Calculations with PBEsol in GPAW 26.7.0 are used to find, among 13 films that contain silicon, one whose ionisation energy is 5.03 eV within 0.10 eV. Candidates are taken one at a time. The geometries were taken from an earlier relaxation with PBE.

For each candidate, the band gap is already known from previous calculations and is tabulated below.

```
candidate,crystal structure,film,band gap (eV)
Si2GeSn(11-20),R3m,"6.2 Å, H-capped",1.424
SnSiO4(100),P2_1,9.3 Å,2.461
SiO2(001),rutile,5.4 Å,4.247
SiGe6(001),C2/m,"9.2 Å, H-capped",0.704
SiC(110),zinc blende,"15.4 Å, H-capped",1.566
Si5Ge(100),Imm2,"7.8 Å, H-capped",1.185
SiPbC2(11-20),R3m,3.4 Å,0.575
Si2SO3(0001),–,"7 Å, S at the surface",2.764
SiSn(110),zinc blende,"8.6 Å, H-capped",1.102
TiSiC2(11-20),P6_3mc,8.1 Å,0.570
MgSiO3(0001),R-3,13.7 Å,4.178
Si5Sn(11-20),P3m1,"4.0 Å, H-capped",1.984
TiSiO4(100),Cmmm,6.3 Å,2.959
```

For films that contain silicon, previous results indicate that the band gap and the ionisation energy tend to rise together, a larger band gap mostly accompanying a higher ionisation energy. The next candidate is chosen with this in mind. First, SiPbC2(11-20) is calculated, giving an ionisation energy of 4.80 eV. Too low, so the search moves to a larger band gap. SiGe6(001), at 0.704 eV, yields 4.36 eV. The result for SiGe6(001) moved away from the target, against the rule of thumb, so band gap is not all that counts. The search continues. Since the result falls short of the target, Si5Ge(100) is chosen next for its larger band gap of 1.185 eV. Its value is 4.60 eV. A linear estimate from the last two results places the target at a band gap of about 2.047 eV. The nearest remaining candidate is Si5Sn(11-20), at 1.984 eV, which yields 5.08 eV. This is the crystal sought, as its value is close enough to 5.03 eV.